### Tuning the mean nearest-neighbour distance of ZnNi (P4/mmm) by thickness of a film with (110) faces

Which thickness of a film with (110) faces gives ZnNi (P4/mmm) a mean nearest-neighbour distance of 2.450 Å, within 0.001 Å? Runs with r2SCAN in VASP 6.6.1 settle it. The available settings are 3.8, 5.7, 7.5 and 9.4 Å, and no others can be run.

A run at 5.7 Å yields 2.440 Å.

That is too low, and one run does not show which way to go. A second run at 7.5 Å gives 2.450 Å.

The result lies within the tolerance, so no further run is needed.